The aim was to find, among 12 crystals that contain silicon, a crystal whose minimum direct gap equals 5.911 eV to within 0.200 eV. Each candidate was calculated in turn using LDA in GPAW 26.7.0. The geometries were taken from earlier relaxations performed with r2SCAN.

Below, the candidates are listed together with their previously known mean atomic mass.

```
candidate        mean atomic mass (u)
SiO2 (P4_12_12)                 20.03
Si5SnN8 (Pm)                    26.51
ZrSi4C5 (P3m1)                  26.36
LuYSi2O7 (C2/m)                 39.28
SiGeO4 (P6_3mc)                 27.45
LuYSi2O7 (C2)                   39.28
Al2SiO5 (Cmcm)                  20.26
Si2GeO6 (C2)                    24.98
Si7Ge (P-43m)                   33.65
Sc2Si2O7 (C2/m)                 23.46
Si9Sn (I-4)                     37.15
Si5Ge7 (C2)                     54.07
```

Among crystals that contain silicon, earlier results show that a higher mean atomic mass generally goes with a smaller minimum direct gap. This trend guided the choice of candidates.

The first candidate, Sc2Si2O7, gave a minimum direct gap of 4.433 eV. The result lies below the target. The next candidate, SiO2, has a lower mean atomic mass (20.03 u) and gave 5.922 eV. As the value lies within the tolerance, this is the crystal sought, found after two runs.